We calculate the net spin moment per atom of 9 crystals that contain vanadium with r2SCAN in GPAW 26.7.0, one candidate at a time, until one comes within 0.005 μB of 0.263 μB. Before these calculations, the crystal structures had been relaxed with rev-vdW-DF2. Here is the density of states near the Fermi level for each candidate, as found in earlier calculations.

```
candidate  structure  DOS within 0.2 eV of the Fermi level (states/eV per atom)
HfVSnSe6        P3m1                                                      0.290
VPt2Se3S3       P3m1                                                      0.268
VWS4           P-6m2                                                      0.168
VPtSnSe6        P3m1                                                      0.337
VMoTe3Se        P3m1                                                      0.162
VMoS4          P-6m2                                                      0.115
VReSe4         P-6m2                                                      0.558
VGe2SbTe5       P3m1                                                      0.391
V2Ge2O5        P-3m1                                                      0.418
```

In earlier results for crystals that contain vanadium, the net spin moment per atom was mostly larger where the density of states near the Fermi level was higher. We use that to pick the next candidate.

For HfVSnSe6, the first candidate, we get 0.120 μB.

We need to go up, so we try VReSe4, whose density of states near the Fermi level of 0.558 states/eV per atom is higher. The calculation gives 0.262 μB.

That matches 0.263 μB within the tolerance, so this crystal is the one, found after two runs.